A search by mean nearest-neighbour distance among crystals that contain nitrogen

Question: which of 12 crystals that contain nitrogen has a mean nearest-neighbour distance of 2.4084 Å, within 0.0200 Å? The mean nearest-neighbour distance is calculated with PET-OMAD-S in UPET, one candidate at a time.

The mean atomic mass of each candidate is already known:

| candidate | structure | mean atomic mass (u) |
|---|---|---|
| Ti2TaNbV2N6 | C2 | 46.29 |
| Y2ScAl8InN12 | Cm | 30.06 |
| Al2B3N5 | C2 | 15.64 |
| Sn3N4 | P31c | 58.88 |
| AlIn2Sb2N | Imm2 | 85.69 |
| YSc2GaN4 | I4/mmm | 38.07 |
| TiNb2CN2 | Imm2 | 45.62 |
| Mg7GeN6 | Ibam | 23.34 |
| Ba2BrN | R-3m | 92.14 |
| Mg4Si3SnN8 | R3m | 25.77 |
| YGa5N6 | P2/m | 43.46 |
| Ga2In3AsN6 | P3m1 | 53.57 |

In crystals that contain nitrogen, the mean nearest-neighbour distance is mostly larger where the mean atomic mass is higher. Earlier results show this, and we use it to choose. Y2ScAl8InN12 is calculated first. It gives 1.9375 Å. The last result is too low. So a crystal with a higher mean atomic mass is next: Sn3N4, with 58.88 u. It gives 2.0303 Å. Since the result is too low, the next candidate has a higher mean atomic mass. This is AlIn2Sb2N, with 85.69 u. Its result: 2.4191 Å. This crystal matches the target 2.4084 Å. The search stops after three runs.